A target density of 4.375 g/cm³ for Mg4As2O9 (P-3c1), within 0.020 g/cm³, is approached by varying the biaxial strain in the (0001) plane, with each run computed using PBE in the unnamed code. Runs could be performed at -3.6, -2.4, -1.2 and 0 % only.

A value of 4.258 g/cm³ results from the initial calculation at 0 %. The current value was too low. Given that stretching a crystal usually lowers its density, a run at −1.2 % was carried out, and 4.339 g/cm³ was found. Since the target has not yet been reached, the setting is moved further in the same direction to −2.4 %, where 4.421 g/cm³ is obtained. No setting meets the tolerance. The neighbouring settings −2.4 % and −1.2 % give results either side of the target of 4.375 g/cm³, but neither lies close enough. The nearer is −1.2 %, with 4.339 g/cm³, and a straight line between the two results reaches 4.375 g/cm³ at about −1.7 %.